This section seeks the biaxial strain in the (100) plane that brings the volume per atom of Zn2GaInNi4 (Pmmm) to 12.53 Å³ within 0.01 Å³, using a series of PET-MAD-S 1.6 calculations in UPET. The set of settings at which calculations were possible is limited to -3, -2, -1 and 0 %.

The first calculation, at 0 %, gives 12.56 Å³. The search has so far produced a value that is too high. As stretching a crystal usually gives it more volume, the next run is made at -2 %, which returns 12.50 Å³. A linear estimate from the last two runs places the target near -1.0 %. The closest setting that can be used is -1 %, and there the value is 12.53 Å³. The result is therefore within the tolerance, and the search concludes.